### Pressure as a means of setting the Drude plasma energy of Ir (fcc)

The question addressed here is what pressure gives Ir (fcc) a Drude plasma energy of 10.82 eV, within 0.01 eV. It is answered by a sequence of r2SCAN calculations in the unnamed code. Calculations are available only at the following settings: 0, 2.5, 5 and 7.5 GPa.

The initial setting is 5 GPa, and the corresponding result is 10.91 eV.
As the result exceeds the target and the direction of change is not yet known, a further run follows at 2.5 GPa, giving 10.85 eV.
The last step moved the value in the right direction but not far enough, so the next run is made further on, at 0 GPa. It gives 10.78 eV.
Between the neighbouring settings 0 GPa and 2.5 GPa the result passes the target of 10.82 eV, but neither setting comes within the tolerance. The setting 2.5 GPa gives the closest value, 10.85 eV. Interpolating linearly, the target would be reached at roughly 1.4 GPa.